**Search over pressure for a chosen band gap in CdZnS2 (P-4m2)**

The question is which pressure gives CdZnS2 (P-4m2) a band gap of 1.49 eV, within 0.01 eV. It is answered by calculations with PBEsol, carried out in the unnamed plane-wave code. Calculations are available only at the following settings: 0, 1.5, 3 and 4.5 GPa.

The search begins at 0 GPa, which gives 1.38 eV. The first run was made at a setting at one end of the range, and its value was too low, so only settings on one side remain. The next run therefore uses 1.5 GPa, which gives 1.43 eV. A linear estimate from the last two runs puts the target at about 3.3 GPa. The closest setting available is 3 GPa, and it gives 1.49 eV. This is within the tolerance, and the search ends after three runs.